## Tuning the pressure to reach a chosen basal-plane thermal expansion coefficient at 300 K for InN (wurtzite)

We wanted to find the pressure at which the basal-plane thermal expansion coefficient at 300 K of InN (wurtzite) came to 3.2 ×10⁻⁶/K, within 0.1 ×10⁻⁶/K, and answered this with PBEsol calculations in VASP 6.6.1. Runs could be carried out only at 0, 1.5, 3 and 6 GPa, so the search was restricted to these settings.

The first run, at 0 GPa, gave 3.9 ×10⁻⁶/K.

With the first run at the end of the available range and its result too high, every remaining candidate lay on one side. We took 3 GPa next and obtained 3.2 ×10⁻⁶/K. The result was close enough to 3.2 ×10⁻⁶/K, within the tolerance, and the search stopped here.